The question is at which biaxial strain in the (001) plane the volume per atom of ScAlGaN3 (I4mm) reaches 9.47 Å³, within 0.01 Å³. I answer it with PBEsol calculations in VASP. The set of settings I can compute is fixed to -3, -2, -1 and 0 %, and no other setting can be checked.

At 0 %, the first calculation yields 9.77 Å³. So far the value is too high. It is known that stretching a crystal usually gives it more volume. I therefore choose -2 % as the next setting and obtain 9.56 Å³.

I estimate the target at about -2.9 % with a straight line through the previous two runs. Running at -3 %, the nearest setting, I obtain 9.47 Å³. This is within the tolerance, so I stop here.